Which biaxial strain in the (0001) plane brings the in-plane stress of MgS (P6_3mc) to 1.035 GPa? We accept results within 0.200 GPa. Each run is done with the unnamed plane-wave code at the PBEsol level. Runs can be done at -2, -1, +1 and +2 % and nowhere else. Any answer has to come from one of these settings.

Starting point: +2 %. This gives 1.899 GPa. The search stands at a value that is too high. It is known that more stretching needs more tensile stress. Following that, the next setting is −1 %. It gives −1.008 GPa. Drawing a straight line through the last two results gives about +1.1 %. The next run is at +1 %, the nearest option. The result is 0.968 GPa. That is close enough to 1.035 GPa. We stop after three runs.